The task is to find, among 12 crystals that contain tin, one whose minimum direct gap is 0.707 eV to within 0.070 eV. Each candidate is calculated in turn with PBE in VASP.

Earlier calculations provide the formation energy for all candidates, listed here.

| candidate | structure | formation energy (eV/atom) |
|---|---|---|
| SrAg4SnO4 | C2 | -0.9169 |
| Sc2Sn2Te4Se | Cm | -0.8064 |
| Zn5SnSe3S3 | P3m1 | -0.6208 |
| Rb4SnO4 | P-1 | -1.4761 |
| Ca2Sn | antifluorite | -0.6214 |
| BaSr2Sn3O9 | P-3m1 | -2.1822 |
| SnO2 | P4_2/mnm | -1.6428 |
| Si3SnO8 | Cmmm | -2.2628 |
| ZnSn3Te3Se | R3m | -0.2346 |
| ZrHf2SnO8 | Pmm2 | -2.9827 |
| HfGe2SnO8 | I-4 | -2.0600 |
| HfSi2SnO8 | Pmmm | -2.3495 |

For crystals that contain tin, earlier results give a useful rule: the formation energy and the minimum direct gap mostly move in opposite directions, so a higher formation energy points to a smaller minimum direct gap. We let this guide the search. The first candidate is Rb4SnO4, and its minimum direct gap comes out as 2.226 eV. Too high. We therefore choose ZnSn3Te3Se, with a higher formation energy of -0.2346 eV/atom, and obtain 0.660 eV. This crystal meets the target of 0.707 eV within the tolerance, so it is the one we were looking for. The search took two runs.